Calculations with optB86b-vdW in VASP are used to identify which of 11 crystals of space group P4/mmm reaches a density of states near the Fermi level of 1.16 states/eV per atom, within 0.03 states/eV per atom. The candidates are treated one at a time. For each candidate, the mean atomic mass is available in advance, as shown here.

| candidate | mean atomic mass (u) |
|---|---|
| HfNbGe2 | 104 |
| V5Mo3 | 68 |
| MgZr2BrN3 | 47 |
| ZnNiCu2 | 63 |
| Ta2Al5Rh | 75 |
| Ni5GeAs | 63 |
| TiCdTeO2 | 64 |
| NiPd2Sn | 98 |
| Ta2CoRu | 130 |
| ZnNi | 62 |
| TiTaNb2N4 | 59 |

Earlier results for crystals of space group P4/mmm show that those with a higher mean atomic mass mostly also have a higher density of states near the Fermi level, and this guides the choice among the candidates.

Beginning with MgZr2BrN3, the density of states near the Fermi level is found to be 0.18 states/eV per atom. Too low, then. Moving to a higher mean atomic mass leads to Ta2CoRu (130 u), for which the calculation returns 1.17 states/eV per atom. This crystal fulfils the requirement, and no further candidates need to be examined.